### Finding the biaxial strain in the (110) plane that gives TiN (rock salt) a target in-plane stress

Goal: an in-plane stress of -3.757 GPa (tolerance 0.800 GPa) for TiN (rock salt), by adjusting the biaxial strain in the (110) plane. Method: PET-OMat-S in UPET. My runs are restricted to a fixed set of settings, namely -1.5, -0.75, +0.75 and +1.5 %.

I began with a run at +0.75 %, which gave 3.838 GPa.

The value so far is too high. Since more stretching needs more tensile stress, I moved to -0.75 %, which gave -3.876 GPa.

The result lies within the tolerance of the target, so no further runs are needed.